The task is to find the thickness of a film with (010) faces at which ZnHg3Te2Se2 (Cm) has a minimum direct gap of 0.885 eV, to within 0.040 eV. The calculations use PBEsol in VASP. Only the following settings are available for runs: 4.4, 6.6, 8.7 and 10.9 Å.

The first run, at 4.4 Å, gives 1.412 eV. The result at the extreme setting exceeds the target, which leaves settings on a single side. Of these, 8.7 Å is the next to run, and it returns 0.757 eV. Since the target falls between the values at 4.4 Å and 8.7 Å, the next run is at 6.6 Å, in between. The result is 0.881 eV. We have reached the target of 0.885 eV within the tolerance, which ends the search.